## The share of Pt replaced by Au needed for a given lattice parameter a of Pt (fcc)

Calculations with PBE in ABINIT are used to find at which share of Pt replaced by Au the lattice parameter a of Pt (fcc) equals 4.11 Å, within 0.01 Å. Calculations are available only at 0, 25, 50, 75 and 100 %.

At 100 %, the first calculation gives 4.16 Å. The search began at the end of the range of settings, where the result came out too high. This leaves settings on one side only. With 75 % the calculation gives 4.11 Å. This meets the target of 4.11 Å within the tolerance, which ends the search.